The task is to pick, from 14 crystals of space group P3m1, a crystal with an elastic constant C11 of 102 GPa within 10 GPa. We calculate the elastic constant C11 with PET-OMat-S in UPET, one candidate at a time. Earlier calculations give the volume per atom for every candidate, as listed in the following table.

```
candidate     volume per atom (Å³)
Li2ZnSi3                     15.63
MnCrBiP                      17.46
CdSnPN                       20.81
AlNiPt                       13.66
Ge3TeSeS                     24.45
Ga2AsP                       22.31
Al6SbN5                      13.12
Co6Ni5Rh                     11.19
SiPb3Se                      31.00
Ni2Cu3Pd4Sn3                 15.14
MnFe2Co7                     10.73
Mg4CdS5                      23.69
AlIn2N3                      14.20
Co5Ni2Pt3                    12.64
```

The choice is guided by a trend seen in earlier results for crystals of space group P3m1: a larger volume per atom mostly comes with a lower elastic constant C11.

We begin with Li2ZnSi3, which gives 131 GPa.

Since the result is too high, we move to CdSnPN, whose volume per atom of 20.81 Å³ is larger. Its result is 74 GPa.

A linear estimate from the last two results suggests a volume per atom near 18.27 Å³. The closest remaining candidate is MnCrBiP, at 17.46 Å³, which yields 98 GPa.

That settles the search: this crystal is the one that was looked for.